To find the share of C replaced by N for which the density of HfC (rock salt) equals 13.178 g/cm³ within 0.060 g/cm³, we run a series of PET-OMAD-S calculations in UPET 0.3.1. Runs can be carried out at 0, 25, 50, 75 and 100 % but not in between or beyond these settings.

We start at 100 %, which gives 14.059 g/cm³. With the first run already at an end of the range and its value too high, there was just one direction left to go. Moving that way to 50 % gave 13.487 g/cm³. From a linear estimate based on the last two runs, the target lies at about 23 %. Running at 25 %, the nearest available setting, yields 13.201 g/cm³. That is within the tolerance, so the search stops here.